### Which pressure gives Co2NiRuSi8 (C2/m) the mean nearest-neighbour distance we want

This search looks for the pressure that gives Co2NiRuSi8 (C2/m) a mean nearest-neighbour distance of 2.288 Å, within 0.002 Å. All runs use PBE in VASP 6.6.1. Only a fixed set of settings is available for runs, namely 0, 3, 6, 9 and 12 GPa.

We start at 3 GPa and get 2.312 Å.

So far the result is too high. The physics helps here: pressure usually brings the atoms closer together. Following that, we go to 9 GPa, which gives 2.289 Å.

That lands within the tolerance, so we are done after two runs.